## Screening films that contain titanium for a given surface energy

We searched 13 films that contain titanium for one with a surface energy of 1.39 J/m², to within 0.10 J/m². Candidates were calculated one after the other with PBEsol in Quantum ESPRESSO. Earlier calculations give the mean nearest-neighbour distance of every candidate. These values are collected in the table below.

| candidate | crystal structure | film | mean nearest-neighbour distance (Å) |
|---|---|---|---|
| TiO2(100) | rutile | 4.6 Å | 1.81 |
| TiNbC2(11-20) | R-3m | 9.3 Å | 2.12 |
| TiAl(110) | P4/mmm | 8.0 Å | 2.75 |
| TiSi2(100) | Fddd | 6.0 Å | 2.47 |
| MgTiO3(11-20) | R-3 | 10.1 Å | 1.88 |
| TiSiC2(11-20) | P6_3mc | 6.3 Å | 1.86 |
| TiOs(110) | CsCl type | 10.8 Å | 2.60 |
| HfTiO4(110) | I4_1/amd | 9.5 Å | 1.86 |
| ZrTi2CN2(110) | I4mm | 8.7 Å | 2.06 |
| Hf2TiMoC4(010) | C2/m | 4.7 Å | 2.13 |
| TiNi4W(100) | C2/m | 7.7 Å | 2.49 |
| TiN(10-10) | NiAs type | 10.1 Å | 2.06 |
| TiW2(001) | Fmmm | 13.3 Å | 2.67 |

The choice is guided by earlier results for films that contain titanium: those with a larger mean nearest-neighbour distance mostly also have a higher surface energy.

We started with TiNbC2(11-20), which gives 3.73 J/m². The value lies above the target. A crystal with a smaller mean nearest-neighbour distance is therefore next: TiO2(100), whose mean nearest-neighbour distance is 1.81 Å. It gives 0.76 J/m². The linear estimate based on the last two results is a mean nearest-neighbour distance of about 1.88 Å. We therefore calculated MgTiO3(11-20), whose mean nearest-neighbour distance of 1.88 Å is the closest among those left, and obtained 1.41 J/m². That matches the target of 1.39 J/m², so this is the crystal sought, found after three runs.